This page records a search for the thickness of a film with (001) faces that brings the surface energy of Ru (fcc) to 2.969 J/m² (tolerance 0.006 J/m²), using PET-OMat-S as implemented in UPET. The setting may take the values 5.6, 9.4, 13.2 and 16.9 Å and no others.

The value obtained at 16.9 Å, the starting point, is 2.958 J/m².
The value from the first run, taken at an end of the range, was too low. Since the search cannot go further in that direction, it proceeds to 9.4 Å, where the value is 3.009 J/m².
The results at 9.4 Å and 16.9 Å lie on either side of the target. A calculation at the intermediate setting 13.2 Å yields 2.973 J/m².
The result is within the tolerance, so no further runs are needed. The search required three runs in total.